## Search among crystals of three elements for a crystal with the wanted exciton binding energy

Among 12 crystals of three elements, we look for one whose exciton binding energy equals 1.176 eV, within 0.060 eV, calculating one candidate after another with HSE06+BSE in VASP 6.6.1. The crystal structures come from a prior relaxation with HSE06. The following table lists the refractive index at 589 nm with excitons for each candidate, taken from earlier calculations.

| candidate | structure | refractive index at 589 nm, with excitons |
|---|---|---|
| TiSiO4 | P2_1 | 1.73 |
| MgZr2O5 | Cmcm | 2.01 |
| K5Li3O4 | P-43m | 2.02 |
| CaSi2O5 | C2/c | 1.76 |
| K2CO3 | P6_3/mcm | 1.63 |
| BaSiF6 | R-3m | 1.52 |
| BaGeF6 | R-3m | 1.56 |
| YTaO4 | P2/c | 2.18 |
| ZrTiO4 | Pmma | 2.46 |
| AsNO | I2_12_12_1 | 2.03 |
| SrWO4 | I4_1/a | 1.94 |
| MgZrO3 | R-3 | 2.02 |

The choice follows a trend in earlier results for crystals of three elements: where the refractive index at 589 nm with excitons is higher, the exciton binding energy is mostly smaller.

A calculation on BaSiF6 opens the search and returns 1.664 eV. This is too high, so the next candidate has a higher refractive index at 589 nm with excitons: TiSiO4, at 1.73. It gives 1.419 eV. Joining the last two results by a straight line gives a refractive index at 589 nm with excitons of roughly 1.94. We take SrWO4 (1.94), the nearest candidate left, and obtain 1.859 eV. For SrWO4, the rule of thumb fails: the result moves away from the target. The refractive index at 589 nm with excitons is therefore only a rough guide, and we keep searching. Since the value is too high, the next choice is YTaO4, with a higher refractive index at 589 nm with excitons of 2.18. The calculation returns 1.130 eV. The search therefore ends with this crystal as the one sought.